# Searching crystals that contain ruthenium for a target formation energy

Using SIESTA 5.4.2 with LDA, we calculate the formation energy of 13 crystals that contain ruthenium one at a time, until one reaches -0.405 eV/atom within 0.050 eV/atom.

The table below lists the mean nearest-neighbour distance for each candidate, as known from earlier calculations.

| candidate | structure | mean nearest-neighbour distance (Å) |
|---|---|---|
| Sr2RuSnO6 | I4/m | 2.091 |
| Ru3O8 | Cmmm | 1.872 |
| RhRu3 | P-6m2 | 2.611 |
| RuSi2 | fluorite | 2.434 |
| HfTlIrRu | F-43m | 2.777 |
| Co2PtRuSi4 | Pm | 2.290 |
| Co2Ag3Ru | P2/m | 2.567 |
| RuBiO3 | P4mm | 2.058 |
| Li2RuSb2 | Cmcm | 2.722 |
| RhRu2 | CdI2 type | 2.619 |
| Co5RuW2 | Amm2 | 2.475 |
| CoPtRu2Si4 | Pm | 2.348 |
| Al4Ni2AgRu | P4/mmm | 2.530 |

Earlier results for crystals that contain ruthenium show that those with a larger mean nearest-neighbour distance mostly have a higher formation energy. This guides the choice of candidates.

The first candidate is RhRu3, with a formation energy of -0.011 eV/atom. Above target, so we choose a smaller mean nearest-neighbour distance. Co5RuW2 (2.475 Å) gives -0.166 eV/atom. A linear estimate based on the last two results gives a mean nearest-neighbour distance of about 2.265 Å. Of the remaining crystals, Co2PtRuSi4 is closest at 2.290 Å, and its result is -0.664 eV/atom. The linear estimate from the last two results is a mean nearest-neighbour distance of about 2.386 Å. CoPtRu2Si4, with 2.348 Å, is nearest among those left and gives -0.647 eV/atom. The value lies below the target. Next is RuSi2, whose mean nearest-neighbour distance of 2.434 Å is larger, and it gives -0.251 eV/atom. A mean nearest-neighbour distance between 2.348 Å and 2.434 Å is what the results so far and the search rule ask for. None of the untried candidates has one, so the search closes without a hit. The nearest value was -0.251 eV/atom, for RuSi2.